**Adjusting strain along [100] under uniaxial stress to bring KNbO3 (Amm2) to a target uniaxial stress**

I want the strain along [100] under uniaxial stress at which KNbO3 (Amm2) has a uniaxial stress of 5.25 GPa, to within 0.50 GPa. The runs are PBE calculations in VASP. The settings available to me are -2, -1, +1 and +2 %, and no others.

At -2 % the first run gives -4.57 GPa.

More stretching needs more tensile stress. With the current value too low, that points me to +1 %, and the run there gives 2.59 GPa.

Drawing a straight line through the last two results, I expect the target near +2.1 %. I run the closest setting, +2 %, and get 5.12 GPa.

The result matches the target of 5.25 GPa closely enough, so I end the search.